**Finding the share of B replaced by Al that gives BAs (zinc blende) a target density**

I searched for the share of B replaced by Al that gives BAs (zinc blende) a density of 4.0 g/cm³, accepting a deviation of 0.1 g/cm³. All runs used r2SCAN with GPAW. No settings other than 0, 25, 50, 75 and 100 % can be used for the runs.

At 100 %, the calculation gives 3.7 g/cm³.
An extreme setting was used first, and the value it produced is too low. The remaining options are all on one side, so the next run is at 50 %, with the result 4.3 g/cm³.
Drawing a straight line through the two most recent points puts the target near 75 %, so the next run is at 75 %, the closest setting available, and it yields 4.0 g/cm³.
That is close enough to the target of 4.0 g/cm³, and the search concludes after three runs.